Search among crystals of space group P-3m1 for a given minimum direct gap

We search 12 crystals of space group P-3m1 for a minimum direct gap of 3.85 eV, within 0.10 eV. One candidate is calculated at a time, with rev-vdW-DF2 in Quantum ESPRESSO 7.5. Earlier calculations give the mean nearest-neighbour distance of every candidate. The values are listed below.

```json
[
  {"candidate": "GeBi4Te6S", "mean nearest-neighbour distance (Å)": 3.04},
  {"candidate": "BSe", "mean nearest-neighbour distance (Å)": 1.89},
  {"candidate": "Zn3H4O5", "mean nearest-neighbour distance (Å)": 1.37},
  {"candidate": "Mg3H4O5", "mean nearest-neighbour distance (Å)": 1.36},
  {"candidate": "Ba2Bi2Se5", "mean nearest-neighbour distance (Å)": 3.08},
  {"candidate": "HfPtS4", "mean nearest-neighbour distance (Å)": 2.47},
  {"candidate": "ZrSeS", "mean nearest-neighbour distance (Å)": 2.61},
  {"candidate": "Sc4PbTe7", "mean nearest-neighbour distance (Å)": 2.93},
  {"candidate": "Mg2Al2Te2S3", "mean nearest-neighbour distance (Å)": 2.44},
  {"candidate": "Ge2Bi2Te5", "mean nearest-neighbour distance (Å)": 3.03},
  {"candidate": "SiP", "mean nearest-neighbour distance (Å)": 2.28},
  {"candidate": "Y2Ge2Te5", "mean nearest-neighbour distance (Å)": 2.99}
]
```

Earlier results for crystals of space group P-3m1 show that those with a larger mean nearest-neighbour distance mostly have a smaller minimum direct gap. This guides the choice.

1. Candidate 1 is GeBi4Te6S, with a result of 0.39 eV.
2. This falls short. The next candidate, Mg3H4O5, has a smaller mean nearest-neighbour distance of 1.36 Å. Its result is 3.81 eV.

This crystal meets the target of 3.85 eV. The search ends here.